Screening crystals of three elements by density

To identify which of 13 crystals of three elements has a density of 7.580 g/cm³ within 0.300 g/cm³, we calculate the candidates one at a time with PBEsol in VASP. The following table gives the mean atomic mass of each candidate, available before the search.

| candidate | structure | mean atomic mass (u) |
|---|---|---|
| Nb3WO8 | C2/m | 49 |
| Zr3GeO8 | P-43m | 40 |
| CaHfTe3 | Pnma | 120 |
| Al3NiN | Pm-3m | 31 |
| LiZn2Pt | Heusler | 83 |
| HfMoN2 | P-3m1 | 76 |
| Mg4Te3Se | P-43m | 70 |
| KSnAs | P6_3mc | 78 |
| InAgCl2 | R-3m | 73 |
| CsClO3 | Pnma | 43 |
| Eu3In4Ni4 | I-43m | 105 |
| Mg4Se3S | Cc | 46 |
| In2Au3Sn | C2/m | 157 |

For crystals of three elements, earlier results link a higher mean atomic mass to a higher density in most cases, which directs the search.

The search begins with Mg4Te3Se, which yields 3.690 g/cm³. The value falls short of the target, and we choose CaHfTe3, whose mean atomic mass is higher at 120 u. It gives 6.765 g/cm³. To bring the value up, we select In2Au3Sn, whose mean atomic mass of 157 u is higher, and obtain 12.467 g/cm³. Search terminated without result. From the results so far and the search rule, the sought crystal should have a mean atomic mass between 120 u and 157 u. None of the untried candidates falls in this interval. Closest value obtained: 6.765 g/cm³, for CaHfTe3.